Among 10 crystals that contain aluminium, the one with a net spin moment per atom of 0.19 μB, within 0.01 μB, was sought. The net spin moment per atom was calculated for one candidate at a time at the PBEsol level with FLEUR MaX-R8.1. The crystal structures had been relaxed beforehand with PBE. The density of states near the Fermi level of each candidate, as known from earlier calculations, is listed in the following table.

| candidate | DOS within 0.2 eV of the Fermi level (states/eV per atom) |
|---|---|
| La2AlRuO6 (P4/mmm) | 0.37 |
| La2AlCoO6 (P4/mmm) | 0.37 |
| Al3Co (R-3m) | 0.51 |
| Al2CoRh (P4/mmm) | 0.38 |
| Al2Co (CdI2 type) | 0.62 |
| AlCoCu (half-Heusler) | 1.03 |
| AlRuBi2O6 (R3) | 0.47 |
| Al3CoNiIr (P3m1) | 0.64 |
| Al2CoNi (P4/mmm) | 0.50 |
| Al3Co4Si (R3) | 0.85 |

Among crystals that contain aluminium, a higher density of states near the Fermi level has been found in earlier results to go mostly with a larger net spin moment per atom, and the selection was guided accordingly.

The search was started with Al3Co, giving 0.13 μB. A crystal with a higher density of states near the Fermi level was required, since the result was too low. For Al3Co4Si, with 0.85 states/eV per atom, the calculation yielded 0.12 μB. Contrary to expectation, the value obtained for Al3Co4Si lies further from the target, showing that the density of states near the Fermi level alone does not govern the outcome. The search was continued. As the value was too low, AlCoCu was taken next because of its higher density of states near the Fermi level of 1.03 states/eV per atom. A value of 0.20 μB was obtained. Agreement within the tolerance was thereby obtained, and the search among the crystals was ended after three runs.